The task is to find which of 9 crystals of space group Fd-3m that contain nitrogen has a lattice parameter a of 9.1810 Å, within 0.0500 Å. The lattice parameter a is calculated for one candidate at a time, with PBE in VASP.

The candidates and their known mean atomic mass are listed below.

```
candidate  mean atomic mass (u)
Ge3N4                      39.1
Sn3N4                      58.9
Co3N4                      33.3
Hf3N4                      84.5
WN2                        70.6
Si3N4                      20.0
Fe3N4                      31.9
CsW2N6                     65.0
Zr3N4                      47.1
```

Within crystals of space group Fd-3m that contain nitrogen, the lattice parameter a is mostly larger where the mean atomic mass is higher. This rule from earlier results directs the search. Candidate 1 is Si3N4, with a lattice parameter a of 7.7877 Å. This result is too low. A crystal with a higher mean atomic mass is therefore next. This is Zr3N4, with a mean atomic mass of 47.1 u. It gives 9.1638 Å. This value is close enough to the target. No further crystal is checked.